Matching a wanted ionisation energy within a set of films that contain arsenic

Using GPAW with PBEsol, we calculate the ionisation energy of 15 films that contain arsenic one at a time, until one reaches 3.68 eV within 0.07 eV.

For reference, we list the mean nearest-neighbour distance of each candidate. These values come from earlier calculations.

```
candidate           crystal structure                     film  mean nearest-neighbour distance (Å)
BaSrZnAs2(11-20)                 P3m1                    8.7 Å                                 2.74
ScAlIn2As4(11-20)                P3m1                    8.4 Å                                 2.54
Al2Ga2InAs5(11-20)                R3m                    8.1 Å                                 2.46
Al3As2P(11-20)                   P3m1                    9.9 Å                                 2.39
In5Sb2As3(110)                      –  11 Å, Sb at the surface                                 2.64
Ga3InAs4(010)                      Cm                    8.2 Å                                 2.46
ZnGeAs2(11-20)                    R3m                    8.0 Å                                 2.39
GaB2As3(110)                   Cmc2_1                    5.4 Å                                 2.09
AlGa2As3(100)                    Imm2                    4.0 Å                                 2.41
K2Sn2AsP(10-10)                     –    7 Å, P at the surface                                 2.80
Al4SbAs2P(010)                     Cm                    8.1 Å                                 2.42
In2SbAs(11-20)                   P3m1                    4.4 Å                                 2.63
AlIn2AsP2(11-20)                 P3m1                    6.1 Å                                 2.46
Al2GaSb2As(100)                  Imm2                    4.2 Å                                 2.49
AlIn2SbAs2(11-20)                P3m1                    8.6 Å                                 2.58
```

Earlier results for films that contain arsenic show that those with a larger mean nearest-neighbour distance mostly have a lower ionisation energy. We use this to guide the choice of candidates. The calculation for AlIn2SbAs2(11-20) comes first and gives 4.90 eV. This is too high, so we turn to a crystal with a larger mean nearest-neighbour distance: K2Sn2AsP(10-10), whose mean nearest-neighbour distance is 2.80 Å. It gives 3.11 eV. The last two results give a linear estimate. The target should lie at a mean nearest-neighbour distance of about 2.73 Å. Among those left, BaSrZnAs2(11-20) is closest at 2.74 Å. It yields 3.72 eV. Since this falls within the tolerance, this crystal is the answer, found after three runs.